The search looks among 12 crystals that contain gallium for one with a minimum direct gap of 3.32 eV, to within 0.10 eV. Candidates are calculated one after the other with revTPSS in VASP 6.6.1. Earlier calculations provide the formation energy for all candidates, shown in the table.

| candidate | structure | formation energy (eV/atom) |
|---|---|---|
| Al3Ga3WO12 | R3 | -2.279 |
| AlGa4As5 | I-4 | -0.339 |
| Al2GaBN4 | I-42m | -0.999 |
| Ga2TeS2 | I4_1md | -0.580 |
| GaInP2 | P3m1 | -0.220 |
| Al2Ga2InSb5 | Cm | -0.075 |
| ScGaN2 | P3m1 | -0.993 |
| Ga3In3WO12 | R3 | -1.732 |
| Ga4InAs5 | I-4 | -0.278 |
| Sc3Ga3WO12 | R3 | -2.536 |
| Al2Ga2InAs5 | Cm | -0.331 |
| Sc3GaIn4N8 | P3m1 | -0.589 |

Earlier results for crystals that contain gallium show that those with a higher formation energy mostly have a smaller minimum direct gap. This guides the choice of the next candidate.

For the first candidate, AlGa4As5, the result is 0.96 eV.

The result is below the target. The next candidate, Al3Ga3WO12, has a lower formation energy of -2.279 eV/atom and gives 3.09 eV.

By a linear estimate from the last two results, the target lies near a formation energy of -2.488 eV/atom. The closest remaining candidate is Sc3Ga3WO12 (-2.536 eV/atom), which gives 3.33 eV.

That matches the target of 3.32 eV, and the search stops with this crystal.